At which strain along [11-20] under uniaxial stress does the uniaxial stress of Zr5Al2C3 (R-3m) reach 4.43 GPa, within 0.80 GPa? Calculations with PBEsol in the unnamed plane-wave code answer this. Each run must use one of the following settings: -3, -1.5, +1.5 and +3 %.

Run 1 at −3 %: −8.75 GPa.

So far the value is too low. Given that more stretching needs more tensile stress, −1.5 % is run next and produces −4.23 GPa.

The last two runs give a linear estimate of about +1.4 %, so the next run is at +1.5 %, the nearest available setting. It gives 3.94 GPa.

This meets the target 4.43 GPa within the tolerance. The search ends here, after three runs.